For InGaZnO4 (R3m), the aim is a density of 6.19 g/cm³, within 0.01 g/cm³, by adjusting the biaxial strain in the (0001) plane. Each run is calculated with SevenNet-0 in SevenNet. No settings other than -3, -2, -1 and 0 % were accessible to the calculations.

The initial run at 0 % yields 6.12 g/cm³. The value so far is too low. Since stretching a crystal usually lowers its density, the next setting is −2 %, which gives 6.26 g/cm³. Drawn through the last two runs, a straight line meets the target at about −1.0 %. The next run is at −1 %, the nearest setting, and gives 6.19 g/cm³. The search thus ends after three runs, the target of 6.19 g/cm³ being met within the tolerance.